We seek the biaxial strain in the (110) plane at which RbAlO2 (Fd-3m) has a band gap of 3.21 eV (tolerance 0.02 eV). The band gap is calculated with LDA, using SIESTA. All structures were first relaxed using PBE. We may carry out runs at -1.5, 0, +1.5 and +3 % and at no intermediate or additional settings.

We start at +1.5 % and obtain 2.98 eV. Too low, but the direction cannot be judged from one point. A second run at −1.5 % gives 3.21 eV. This is within the tolerance of the target, so the search ends here.